Identifying one of the crystals that contain calcium with a specified band gap

Among 12 crystals that contain calcium, a crystal with a band gap of 7.78 eV is sought, within a tolerance of 0.40 eV. Each candidate is calculated in turn, with GLLB-SC in GPAW. The crystal structures were relaxed beforehand with LDA.

The following table gives the known mean atomic mass of each candidate.

| candidate | structure | mean atomic mass (u) |
|---|---|---|
| CaZrO3 | P3m1 | 35.9 |
| Ba2CaTeO6 | I4/m | 53.8 |
| CaClF | half-Heusler | 31.5 |
| BaCaTi2O6 | P4/mmm | 36.9 |
| Ba2CaWO6 | I4/m | 59.5 |
| CaHfO3 | Pnma | 53.3 |
| Sr2CaF6 | P-3m1 | 36.6 |
| BaCa2Sb2 | P-3m1 | 92.2 |
| BaCa2Bi2 | P-3m1 | 127.1 |
| BaCaTi2O6 | Fm-3m | 36.9 |
| CaF2 | fluorite | 26.0 |
| Ca4P2O | I4/mmm | 34.0 |

Among crystals that contain calcium, a higher mean atomic mass has in earlier results mostly gone with a smaller band gap, and the selection is made accordingly.

For BaCa2Sb2, the first candidate, the calculation gave 2.34 eV. Too low. Following the rule of thumb, CaHfO3 was chosen next for its lower mean atomic mass of 53.3 u, and it gave 7.75 eV. This identifies the crystal in question, and no further candidates were examined.